Value of strain along [0001] under uniaxial stress giving a required band gap for MgZn3O4 (P3m1)

For MgZn3O4 (P3m1), the strain along [0001] under uniaxial stress is varied until the band gap is 1.132 eV within 0.004 eV. All runs use PBEsol in GPAW. The settings open to calculation are -2, -1, 0, +1 and +2 %, and no others.

The first run, at 0 %, gives 1.113 eV. This is too low, and one run does not show which way to go. A second run at +2 % gives 1.067 eV. Taking the last two runs as a straight line, the target falls at about −0.8 %. The closest setting available, −1 %, yields 1.133 eV. This is within the tolerance. The search is complete after three runs.

Each run described above appears in the following table, in chronological order.

```
strain (%)  band gap (eV)
0                   1.113
2                   1.067
−1                  1.133
```